This section searches 8 crystals of three elements for one with an elastic constant C11 of 61.4 GPa, to within 3.0 GPa. Candidates are calculated one at a time with PBE+D4 in VASP.

The formation energy of each candidate, known from earlier calculations, is listed in the table below.

```
candidate	formation energy (eV/atom)
CsLi2Sb (Heusler)	-0.2981
GaInSe3 (R3m)	-0.5105
Al2SeS (P-6m2)	-0.7815
Li2CuSb (Heusler)	-0.2592
Al5AuS8 (F-43m)	-1.0506
RbLi2Sb (Heusler)	-0.3759
Li2AgSb (Heusler)	-0.4006
Li2MgO2 (P-3m1)	-2.2642
```

For crystals of three elements, it is known from earlier results that the formation energy and the elastic constant C11 mostly move in opposite directions: those with a higher formation energy tend to have a lower elastic constant C11. This served as a guide in choosing.

1. Starting with GaInSe3, the calculated elastic constant C11 is 88.8 GPa.
2. The value exceeds the target, and the search therefore moves to a higher formation energy. For Li2CuSb, with a formation energy of −0.2592 eV/atom, the result is 40.3 GPa.
3. A linear estimate from the two most recent results places the target near a formation energy of −0.3685 eV/atom. Among the crystals left, RbLi2Sb, with −0.3759 eV/atom, is closest and yields 59.8 GPa.

The result agrees with the target of 61.4 GPa within the tolerance, and the search among the crystals ends here.